**Searching crystals of space group P4/nmm for a wanted transverse speed of sound**

Here we ask which of 14 crystals of space group P4/nmm comes within 0.070 km/s of a transverse speed of sound of 1.708 km/s. Calculations with PET-OMAD-S in UPET 0.3.1 are run for one candidate after another. Here are the values of mean nearest-neighbour distance for the candidates, known from earlier calculations.

| candidate | mean nearest-neighbour distance (Å) |
|---|---|
| TiSiSe | 2.5675 |
| SrZnAsF | 2.5094 |
| HfSiSe | 2.6616 |
| HfTaN | 2.2096 |
| MoSiAs | 2.5549 |
| SrHCl | 2.6504 |
| KCdSb | 3.1401 |
| NaInSi | 2.8706 |
| LiBeSb | 2.6202 |
| NaZnP | 2.6403 |
| BaIn2 | 3.2333 |
| TaNbN | 2.1967 |
| TaRuN | 2.1275 |
| BaHI | 2.9392 |

We can use what earlier results tell us about crystals of space group P4/nmm. In these, the ones with a larger mean nearest-neighbour distance mostly have a lower transverse speed of sound, and this steers the search.

Starting with HfTaN, we find a transverse speed of sound of 2.210 km/s. The result is above the target. We therefore move to a larger mean nearest-neighbour distance and try SrZnAsF (2.5094 Å), which gives 2.381 km/s. Here the rule of thumb did not hold, since SrZnAsF moved the result away from the target. The mean nearest-neighbour distance is only part of the picture, and the search continues. We are too high, which points to a crystal with a larger mean nearest-neighbour distance. With 2.9392 Å, BaHI fits, and it gives 1.732 km/s. With that, this crystal meets the target of 1.708 km/s, and no further candidates need checking.